Finding a crystal among crystals that contain gallium that has the wanted band gap

We looked for a crystal with a band gap of 1.364 eV, give or take 0.060 eV, among 13 crystals that contain gallium. Candidates were calculated one by one with rSCAN in GPAW. All geometries were relaxed with r2SCAN first, and the values here were calculated on those.

Here is the mean atomic mass of every candidate, known beforehand:

| candidate | structure | mean atomic mass (u) |
|---|---|---|
| AlGa4As5 | Imm2 | 68.05 |
| YGa3 | Cu3Au type | 74.52 |
| Al3GaSb4 | P-43m | 79.71 |
| GaAlSb2 | Pmc2_1 | 85.06 |
| Al2GaInN4 | P3m1 | 36.82 |
| AlGa4InP6 | P3m1 | 50.54 |
| Ga2InAs3 | Cm | 79.84 |
| Al5GaAs3P3 | P3m1 | 43.53 |
| Sc2AlGa3N6 | P2/m | 34.18 |
| AlGaPN | Pmc2_1 | 35.42 |
| AlGa3Bi3P | Pmm2 | 111.76 |
| ScGa2In3N6 | C2/m | 51.08 |
| Sc3GaN4 | C2/c | 32.58 |

In earlier results for crystals that contain gallium, the ones with a higher mean atomic mass have mostly had a smaller band gap. We use this to pick the next candidate.

First up is Al2GaInN4. Its band gap comes out at 1.536 eV.

Since that is too high, we pick Al5GaAs3P3, whose mean atomic mass is higher at 43.53 u. Its result is 1.629 eV.

The rule of thumb fails for Al5GaAs3P3, whose result is further from the target. So the mean atomic mass alone isn't enough, and the search continues. Since that is too high, we pick AlGa4InP6, whose mean atomic mass is higher at 50.54 u. Its result is 1.396 eV.

AlGa4InP6 comes out at 1.396 eV, close enough to 1.364 eV. In all, the search needed three runs.